# Tuning the mean nearest-neighbour distance of Si (P6_3/mmc) through the pressure

At which pressure does the mean nearest-neighbour distance of Si (P6_3/mmc) come to 2.3461 Å, within 0.0030 Å? This question is answered here with SCC-DFTB calculations in DFTB+ 25.1. Only the settings 0, 2, 4 and 8 GPa were available for the runs.

The first run, at 0 GPa, gives 2.3636 Å. It is known that pressure usually brings the atoms closer together. As the current value was too high, this pointed towards 4 GPa, and that run returned 2.3338 Å.

Drawing a straight line through the last two results, the target would be reached at about 2.3 GPa. The closest setting available is 2 GPa, and it gives 2.3481 Å. That is within the tolerance, so this run concluded the search.

To give a complete picture, the runs are set out below in the same order in which they were made.

```
pressure (GPa)  mean nearest-neighbour distance (Å)
0                                            2.3636
4                                            2.3338
2                                            2.3481
```